At which pressure does the minimum direct gap of AlAs (zinc blende) reach 1.948 eV, within 0.010 eV? We answer this with PBEsol calculations in VASP 6.6.1. The calculations cover only the settings 0, 0.5, 1, 1.5 and 2 GPa.

A first calculation at 0 GPa returns 1.896 eV. The search begins at one end of the available settings. The result lies below the target, which points the search inward. The run with 1 GPa follows and gives 2.000 eV.

Drawing a straight line through the last two results, we expect the target at about 0.50 GPa. The nearest setting we can use is 0.5 GPa, which yields 1.948 eV. At 0.5 GPa the result, 1.948 eV, matches 1.948 eV within the tolerance. This ends the search.